Among 8 films with (11-20) faces, we seek one with a surface energy of 2.011 J/m² within 0.070 J/m². The surface energy is calculated for one candidate at a time with LDA in CP2K. For each candidate, the mean nearest-neighbour distance has been determined in earlier calculations. These values are collected below.

| candidate | crystal structure | film | mean nearest-neighbour distance (Å) |
|---|---|---|---|
| Al3InBAs5(11-20) | R3m | 3.9 Å | 2.281 |
| Cu2AgSn(11-20) | P-6m2 | 4.1 Å | 2.466 |
| SiGe2Pb(11-20) | P3m1 | 6.3 Å | 2.456 |
| GaInSb2(11-20) | P3m1 | 4.5 Å | 2.623 |
| InAgSe2(11-20) | P3m1 | 6.4 Å | 2.538 |
| AgBr(11-20) | wurtzite | 4.4 Å | 2.558 |
| GaAlN2(11-20) | P3m1 | 7.9 Å | 1.844 |
| Hg2TeS(11-20) | R3m | 4.4 Å | 2.530 |

Earlier results for films with (11-20) faces show that those with a larger mean nearest-neighbour distance mostly have a lower surface energy. This tendency guides the choice of candidates.

The first candidate is GaInSb2(11-20), with a calculated surface energy of 0.441 J/m².

The value lies below the target. The next candidate, Al3InBAs5(11-20), has a smaller mean nearest-neighbour distance of 2.281 Å and gives 0.563 J/m².

The result being too low, the search proceeds to GaAlN2(11-20), whose mean nearest-neighbour distance of 1.844 Å is smaller. It returns 2.305 J/m².

After three runs, no crystal satisfying the criterion was identified. The closest result is 2.305 J/m² for GaAlN2(11-20). According to the guiding rule and the data collected, the sought crystal should exhibit a mean nearest-neighbour distance between 1.844 Å and 2.281 Å, and none of the candidates not yet examined lies there.